Which of the crystals that contain aluminium has the desired formation energy?

The task is to find, among 12 crystals that contain aluminium, a crystal with a formation energy of −0.50 eV/atom, give or take 0.04 eV/atom. Calculations with PET-OMat-S, carried out in UPET 0.3.1, are made for one candidate after another.

The table below lists, for each candidate, the mean nearest-neighbour distance obtained in earlier calculations.

```
candidate     structure  mean nearest-neighbour distance (Å)
Al6Co2Pt           Immm                                 2.46
Al2GaIn2N5          R3m                                 1.97
BaTiAl4Au4         P4mm                                 2.68
Al6Sb2As3P           Pm                                 2.49
TiAl2W             Pmmm                                 2.71
AlFeCo2            Cmcm                                 2.45
Al3Co3CuPt         P4mm                                 2.48
V2AlC          P6_3/mmc                                 2.20
LiAlTe2            P3m1                                 2.78
Sc3AlN4            R-3m                                 2.19
ScAl4InN6            Cm                                 1.94
Al3In2Sb3As2         Cm                                 2.62
```

For crystals that contain aluminium, earlier results suggest that the mean nearest-neighbour distance and the formation energy tend to rise together: a larger mean nearest-neighbour distance mostly comes with a higher formation energy. This guides the choice of candidates.

The search begins with ScAl4InN6, which yields −1.24 eV/atom. Being below the target, the result points toward a larger mean nearest-neighbour distance, so we calculate Al6Co2Pt (2.46 Å) and find −0.50 eV/atom. This is within the tolerance around the target of −0.50 eV/atom, so the crystal sought has been found.